# Dependence of the band gap of GaInCu2O4 (P-6m2) on strain along [0001] under uniaxial stress

For GaInCu2O4 (P-6m2), the strain along [0001] under uniaxial stress is adjusted until the calculated band gap lies within 0.007 eV of 0.756 eV. All runs use r2SCAN+D4 in the unnamed code. The set of permitted settings is restricted to -0.75, 0, +0.75 and +1.5 %.

Starting at +1.5 %, the result is 0.710 eV.
An extreme setting was used first and gave a value below the target. The search is thus confined to the settings on the opposite side, of which 0 % is taken next. It yields 0.804 eV.
The linear estimate based on the last two runs is +0.77 %. At +0.75 %, the nearest setting available, the result is 0.756 eV.
The deviation from 0.756 eV is within the tolerance. The search is complete after three runs.